**Screening crystals of space group P3m1 that contain iridium by mean nearest-neighbour distance**

I wanted to find, among 13 crystals of space group P3m1 that contain iridium, one with a mean nearest-neighbour distance of 2.5336 Å give or take 0.0080 Å. Each candidate was calculated in turn with PBEsol in the unnamed plane-wave code.

For each candidate I already had the mean atomic mass, shown in this table.

| candidate | mean atomic mass (u) |
|---|---|
| AlCuIr2 | 119 |
| AlCuIr | 94 |
| Al6Cu3Ir | 54 |
| CuAgIr | 121 |
| Cu2RhIr | 106 |
| Ag2RhIr | 128 |
| AgIrRuMo | 124 |
| Pt2RhIr | 171 |
| Cu2AgIr | 107 |
| Al3CuIr | 67 |
| CuAgIrRu | 116 |
| AgRhIr2 | 149 |
| AlCuIrRu | 96 |

In earlier results for crystals of space group P3m1 that contain iridium, the ones with a higher mean atomic mass mostly had a larger mean nearest-neighbour distance, which is what I used here.

The first run, on AgRhIr2, gives 2.6762 Å. Since the value is too high, the next choice is AlCuIr, whose mean atomic mass is lower at 94 u. The result is 2.5387 Å. So this is the crystal I was looking for.